This search determines the share of Si replaced by Ge that brings the lattice parameter b of Si3Sn (R3m) to 4.172 Å (tolerance 0.008 Å). Each run is a PBE calculation in the unnamed plane-wave code. Runs are available only at 0, 33.3, 66.7, 83.3 and 100 %.

The search starts at 33.3 %, where the value is 4.121 Å. Below target. A second point at 83.3 % is needed to see the direction and gives 4.206 Å. A linear estimate from the last two runs puts the target near 63 %. The closest setting available is 66.7 %, and it yields 4.174 Å. This is within the tolerance, and the search ends.